This search varies the biaxial strain in the (0001) plane for SiC (P6_3mc). The target is a density of 3.34 g/cm³, give or take 0.01 g/cm³. The calculations use Tersoff in LAMMPS. The runs are limited to -2, -1, 0, +1 and +2 %.

The search begins with a run at 0 %, which gives 3.40 g/cm³. The value so far is too high. We know that stretching a crystal usually lowers its density. This points to +2 % as the next setting. It gives 3.29 g/cm³. By a linear estimate, the target lies at about +1.1 %. The next run is at +1 %, the nearest available setting. It yields 3.34 g/cm³. The tolerance is met, so the search ends. It took three runs in total.